Searching over the biaxial strain in the (0001) plane to reach a target mean nearest-neighbour distance for GaIn2N3 (P3m1)

For GaIn2N3 (P3m1), we looked for the biaxial strain in the (0001) plane at which the mean nearest-neighbour distance was 2.057 Å, give or take 0.002 Å. We ran PET-OMat-S in UPET at one setting after another. We could only run calculations at -4.5, -3, -1.5 and 0 %, so we limited the search to these settings.

We began with a run at 0 %, which gave 2.071 Å.
At this point the value was too high. We knew that stretching a crystal usually moves its atoms apart, so we chose -1.5 % as the next setting, on the side that this pointed to. It gave 2.058 Å.
That was close enough, and the search ended here.